SnPb4Te5 (C2/m): finding the share of Te replaced by S that gives the wanted formation energy

The formation energy of SnPb4Te5 (C2/m) should come to -0.4758 eV/atom (tolerance 0.0090 eV/atom). The share of Te replaced by S is varied, and each setting is calculated with PBEsol in VASP. Calculations are limited to 0, 20, 60, 80 and 100 %.

Starting at 60 %, the calculation gives -0.4318 eV/atom. With the value above target, the next run goes to 100 % to see the trend. It gives -0.5308 eV/atom. Drawing a straight line through the two latest results points to roughly 78 %. At 80 %, the nearest setting, the value is -0.4790 eV/atom. That is within the tolerance of the target, so the search stops here.

For reference, here is the full list of runs so far, oldest first.

| share replaced (%) | formation energy (eV/atom) |
|---|---|
| 60 | -0.4318 |
| 100 | -0.5308 |
| 80 | -0.4790 |